### Searching crystals of three elements for a target band gap

The question is which of 15 crystals of three elements comes within 0.20 eV of a band gap of 6.04 eV. Calculations with G0W0@PBE in VASP 6.6.1 check one candidate at a time. The crystal structures come from an earlier relaxation with PBEsol. The following list shows the mean atomic mass, known for all candidates.

| candidate | structure | mean atomic mass (u) |
|---|---|---|
| GaAl3As4 | Amm2 | 56.3 |
| Ba4Te3Se | Pm-3m | 126.4 |
| LaAlO3 | P3m1 | 42.8 |
| AlCoO3 | R-3 | 26.8 |
| SnCO4 | C2 | 32.5 |
| HgPbSe2 | P3m1 | 141.4 |
| SrZn2P2 | P-3m1 | 56.1 |
| Tl3SbTe3 | R3m | 159.7 |
| Si3GeSn2 | Cm | 65.7 |
| TiSi2C3 | P6_3mc | 23.3 |
| LaSF | P4/nmm | 63.3 |
| BiAsO4 | I4_1/a | 58.0 |
| Li2CN2 | I4/mmm | 10.8 |
| ZrHfO4 | C2 | 55.6 |
| KZnAs | P6_3/mmc | 59.8 |

Among crystals of three elements, earlier results show that a higher mean atomic mass mostly goes with a smaller band gap. This guides the choice.

The search begins with SrZn2P2, whose band gap is 1.39 eV.

The result stays under the target. The next candidate, TiSi2C3, has a lower mean atomic mass (23.3 u) and gives 1.74 eV.

The result falls short of the target. We move to a lower mean atomic mass and pick Li2CN2 (10.8 u), which gives 5.91 eV.

This crystal meets the target of 6.04 eV. The search ends after three runs.